We search 13 crystals of 5 elements for one whose maximum zone-centre phonon frequency without LO shift equals 832.1 cm⁻¹ within 30.0 cm⁻¹. Each candidate requires a calculation with PBEsol, carried out in the unnamed code. The table below lists the volume per atom of every candidate, taken from earlier calculations.

| candidate | structure | volume per atom (Å³) |
|---|---|---|
| Zn2Pb2TeSe2S | P3m1 | 29.42 |
| CdCu2PbTeS3 | Cm | 23.47 |
| BaSrZrSnO6 | P4_2/m | 13.90 |
| CdAgAuSiS4 | I-4 | 21.41 |
| Sr2Ti2Sb2OF2 | I4/mmm | 19.12 |
| Ba2NiCu2Se2O2 | I4/mmm | 17.56 |
| BaSrHfSnO6 | P4_2/mmc | 13.89 |
| RbLiTaNbO6 | R3m | 12.82 |
| Zn2Hg2TeSe2S | P3m1 | 25.91 |
| Sr2CaGa3Ge3H3 | R3 | 18.03 |
| Rb2Ag2SiGeO6 | C2 | 16.41 |
| ZnCu2PbSe2S2 | Fmm2 | 21.73 |
| Ti2V2Si4As3P | I4mm | 14.40 |

The choice is guided by earlier results for crystals of 5 elements, which show that those with a larger volume per atom mostly have a lower maximum zone-centre phonon frequency without LO shift.

The search opens with BaSrZrSnO6. Its maximum zone-centre phonon frequency without LO shift is 771.7 cm⁻¹. Since the value lies below the target, RbLiTaNbO6 follows, with its smaller volume per atom of 12.82 Å³. It yields 904.1 cm⁻¹. A linear estimate from the last two results suggests a volume per atom of about 13.41 Å³. The closest remaining candidate is BaSrHfSnO6, at 13.89 Å³, which yields 815.3 cm⁻¹. With this value the target of 832.1 cm⁻¹ is met within the tolerance, and this crystal is taken as the one sought.